At what biaxial strain in the (001) plane does Si3Ge3N8 (Imm2) reach an in-plane stress of 4.6 GPa, to within 0.9 GPa? Calculations with PBEsol in SIESTA 5.4.2 answer this. Only the settings -2, -1, +1 and +2 % are available for runs.

The first run, at +2 %, gives 8.4 GPa. As more stretching needs more tensile stress, and the result so far is too high, -1 % is tried next. It yields -4.8 GPa.

A straight line through the last two runs reaches the target at about +1.1 %. The nearest available setting is +1 %, which gives 4.4 GPa. The result lies within the tolerance, which ends the search after three runs.